# A search for a target transverse strain of ReB2 (P6_3/mmc) by adjusting the strain along [0001] under uniaxial stress

Using PBEsol in the unnamed plane-wave code, we search for the strain along [0001] under uniaxial stress that gives ReB2 (P6_3/mmc) a transverse strain of 0.08 %, within 0.01 %. The choice is limited to -1, -0.5, +0.5 and +1 %, because runs were possible only at these settings.

We start at +1 %, which gives −0.14 %. Up to this point the value was too low. It is known that a crystal that is stretched in one direction usually shrinks across it, so the search moved to +0.5 % and obtained −0.07 %.

A linear estimate from the last two runs puts the target at about −0.57 %, so the next run is at −0.5 %, the nearest setting available. It gives 0.07 %. The result lies close enough to 0.08 % to count as a match, and the search stopped here.